The objective is to find, among 10 crystals of three elements, a crystal whose Debye temperature is 701.74 K within 20.00 K. Each candidate is calculated separately with PET-MAD-S 1.6 in UPET.

Values of the volume per atom from earlier calculations are available for all candidates and are tabulated below.

<table>
<tr><th>candidate</th><th>structure</th><th>volume per atom (Å³)</th></tr>
<tr><td>TiRuGe</td><td>P4/nmm</td><td>16.15</td></tr>
<tr><td>K4SbP2</td><td>Cmcm</td><td>32.99</td></tr>
<tr><td>HfTiN2</td><td>P-3m1</td><td>10.60</td></tr>
<tr><td>TiSnC2</td><td>P-4m2</td><td>14.63</td></tr>
<tr><td>Ti2NbN3</td><td>P-3m1</td><td>9.93</td></tr>
<tr><td>Al5GaN6</td><td>P31m</td><td>10.58</td></tr>
<tr><td>Li4PH</td><td>I4_1/a</td><td>14.61</td></tr>
<tr><td>TiTaCu6</td><td>Pmm2</td><td>12.82</td></tr>
<tr><td>SrMoO3</td><td>cubic perovskite</td><td>12.52</td></tr>
<tr><td>HfTeF2</td><td>P4/mmm</td><td>23.97</td></tr>
</table>

Among crystals of three elements, a larger volume per atom has in earlier results mostly gone with a lower Debye temperature. The choice of candidates is guided accordingly.

The search begins with SrMoO3. Its Debye temperature is calculated as 508.05 K. Since the result falls short of the target, the next candidate should have a smaller volume per atom. This is Ti2NbN3 (9.93 Å³), which gives 705.10 K. This crystal matches the target of 701.74 K within the tolerance. The search ends after two runs.